## The strain along [111] under uniaxial stress that gives CdTe (zinc blende) a chosen mean nearest-neighbour distance

This entry records a search for the strain along [111] under uniaxial stress at which CdTe (zinc blende) attains a mean nearest-neighbour distance of 2.837 Å to within 0.002 Å, using PBE in the unnamed plane-wave code. Calculations for this entry are available only at -4.5, -3, -1.5 and 0 %.

A first calculation at -4.5 % returns 2.827 Å.

Given that stretching a crystal usually moves its atoms apart, a result that is too low calls for a move toward -3 %. The run there gives 2.837 Å.

This meets the target of 2.837 Å within the tolerance, and the search is complete.